For LaCuSO (P4/nmm), the strain along [110] under uniaxial stress is varied until the transverse strain equals -1.0 % within 0.1 %. All runs use PBEsol in VASP 6.6.1. The available settings are limited to -3, -1.5, +1.5 and +3 %.

A first run at +1.5 % gives -0.5 %.

The value so far is too high. Since a crystal that is stretched in one direction usually shrinks across it, +3 % was run next. It gave -1.0 %.

This is within the tolerance of the target, and the search ends.